The question was which of 8 crystals of the Cu3Au type had a bulk modulus of 271.0 GPa, within 4.0 GPa. The bulk modulus was calculated for one candidate at a time with AM05 in VASP 6.6.1. The formation energy of each candidate, known from earlier calculations, was as follows.

| candidate | formation energy (eV/atom) |
|---|---|
| ZrNi3 | -0.447 |
| GaIr3 | -0.037 |
| CoPt3 | -0.056 |
| YNi3 | -0.204 |
| Co3Pt | -0.043 |
| InIr3 | 0.154 |
| MnPt3 | -0.304 |
| MnNi3 | -0.085 |

Earlier results for crystals of the Cu3Au type showed that those with a higher formation energy mostly had a higher bulk modulus, and this guided the choice of candidates. First, MnNi3 was taken, giving a bulk modulus of 201.3 GPa. A candidate with a higher formation energy was needed because the result was too low. InIr3, with 0.154 eV/atom, gave 282.6 GPa. Since the value exceeded the target, the next candidate was GaIr3, with a lower formation energy of -0.037 eV/atom. Its result was 310.4 GPa. Contrary to the rule of thumb, GaIr3 gave a value further from the target. The formation energy alone did not decide the outcome. A candidate with a lower formation energy was needed because the result was too high. CoPt3, with -0.056 eV/atom, gave 268.7 GPa. The search ended here, since this was the crystal that had been sought.